**Crystals of space group P-62m that contain silicon: selection by density of states near the Fermi level**

Search across 9 crystals of space group P-62m that contain silicon. Target density of states near the Fermi level: 0.67 states/eV per atom ± 0.02 states/eV per atom. Each candidate is run with r2SCAN in VASP. All structures were relaxed with PBEsol before these calculations. Known mean atomic mass for each candidate:

| candidate | mean atomic mass (u) |
|---|---|
| NbReSi | 102.40 |
| Pt6SiGe2 | 149.31 |
| TiCoSi | 44.96 |
| Ni6SiGe2 | 58.39 |
| Ti6SiGe2 | 51.17 |
| Pd6SiGe2 | 90.21 |
| Pt6Si2Ge | 144.36 |
| Nb3Co3SiGe2 | 69.87 |
| Ni6Si2B | 46.57 |

The choice follows a trend seen before in crystals of space group P-62m that contain silicon. A higher mean atomic mass there mostly means a lower density of states near the Fermi level.

1. Run 1, Pt6SiGe2: 0.20 states/eV per atom.
2. The result is below target, so Ti6SiGe2, with a lower mean atomic mass of 51.17 u, is next. It gives 0.50 states/eV per atom.
3. Result too low. Next candidate TiCoSi, mean atomic mass 44.96 u, lower than before. Result 0.66 states/eV per atom.

Target met. This crystal ends the search after three runs.